The question is which of 9 crystals that contain sulfur reaches a volume per atom of 18.0 Å³, with a tolerance of 0.5 Å³. Candidates are calculated individually with LDA in SIESTA 5.4.2.

Known values of mean atomic mass for all candidates are listed here.

```
candidate	structure	mean atomic mass (u)
ReSeS	P3m1	99.08
Ti2VWS8	Cmm2	48.92
ZnHg4S5	I-4m2	102.80
Sn2Pb2Se3S	Pm	115.10
MgPbSeS	P3m1	85.63
ZrHf3S8	P2/m	73.60
CdPbS2	Cm	95.93
Cd3Te2S	Cm	104.08
Zn3SeS2	Cc	56.54
```

In earlier results for crystals that contain sulfur, the mean atomic mass and the volume per atom mostly rise together: a higher mean atomic mass comes with a larger volume per atom. This is used to select candidates.

The search starts with CdPbS2, which gives 22.2 Å³.

The value exceeds the target, so the search moves to a lower mean atomic mass. ZrHf3S8, at 73.60 u, gives 20.6 Å³.

Above target. Next is Zn3SeS2, chosen for its lower mean atomic mass (56.54 u), with the result 20.0 Å³.

The result is too high, so the next candidate has a lower mean atomic mass: Ti2VWS8, at 48.92 u. It gives 17.9 Å³.

This is within the tolerance. The search ends after four runs with this crystal.